For ReMo3S8 (Pmm2), the question is what share of S replaced by Br gives a density of states near the Fermi level of 0.243 states/eV per atom, within 0.010 states/eV per atom. Runs at different settings were calculated in the unnamed code with PBE+D3(BJ). No settings other than 0, 3.12, 6.25 and 12.5 % can be used in the calculations.

A first run is made at 6.25 %, and it gives 0.365 states/eV per atom. The value is above the target. Since a single run does not show the direction, a second run at 12.5 % is needed, and it gives 0.447 states/eV per atom. The change went the wrong way. A run at 3.12 %, on the other side, gives 0.308 states/eV per atom.

The change went the right way without reaching the target. Going further, to 0 %, gives 0.240 states/eV per atom. This meets the target of 0.243 states/eV per atom within the tolerance, and the search ends. If the runs are interpolated, the setting for exactly 0.243 states/eV per atom comes out as about 0.14 %.